We search 11 crystals of space group Fm-3m for a band gap of 4.7 eV. The tolerance is 0.1 eV. Candidates are calculated one at a time with HSE06 in VASP 6.6.1. Structure relaxation was done separately, with PBEsol. The table gives the known mean atomic mass of each candidate:

| candidate | mean atomic mass (u) |
|---|---|
| Cs2PbCl6 | 76 |
| Sr2ScTaO6 | 50 |
| Cs2SnCl6 | 66 |
| Cs2VPbBr6 | 100 |
| Rb2NiF6 | 38 |
| Sr2TiSnO6 | 44 |
| Cs3GaCl6 | 68 |
| Cs2KCrF6 | 47 |
| Ba2HfPbO6 | 76 |
| Cs2GeCl6 | 61 |
| Ba2ScTaO6 | 60 |

We know something from earlier results. In crystals of space group Fm-3m, the band gap is mostly smaller when the mean atomic mass is higher. The search uses this.

First candidate: Cs2SnCl6, with a band gap of 4.0 eV. Below the target, so we move to a lower mean atomic mass. Sr2ScTaO6 (50 u) yields 4.7 eV. This crystal is the one sought. The search took two runs.